This section searches 11 crystals of four elements for an effective electron mass of 0.08 mₑ within 0.02 mₑ, calculating one candidate at a time with LDA in GPAW 26.7.0. The crystal structures had previously been relaxed with HSE06.

The minimum direct gap of each candidate is known from earlier calculations and is listed in the following table.

```
candidate   structure  minimum direct gap (eV)
Mg5HgSe2S4       P3m1                     1.16
RbGaSbH          P3m1                     0.52
AlGa2As2P        Imm2                     1.15
Li8TiSnO8        Amm2                     3.47
Li8ZrSnO8        Amm2                     3.28
ZnAlSbTe          R3m                     0.98
Li8GeSnO8        Amm2                     3.28
Cu2HgSiS4       I-42m                     0.43
Li8SnPbO8        Amm2                     1.97
BaSrPb2O6        Imm2                     0.38
CaAu2SiS4        I222                     2.16
```

The selection relies on a trend found earlier for crystals of four elements: a larger minimum direct gap mostly accompanies a larger effective electron mass.

The first calculation, for CaAu2SiS4, yields an effective electron mass of 0.40 mₑ. The value lies above the target. Choosing a smaller minimum direct gap, the next candidate is RbGaSbH at 0.52 eV, giving 0.04 mₑ. Too low a result calls for a larger minimum direct gap. The candidate ZnAlSbTe, at 0.98 eV, gives 0.09 mₑ. With this result the search among the crystals is complete, after three runs.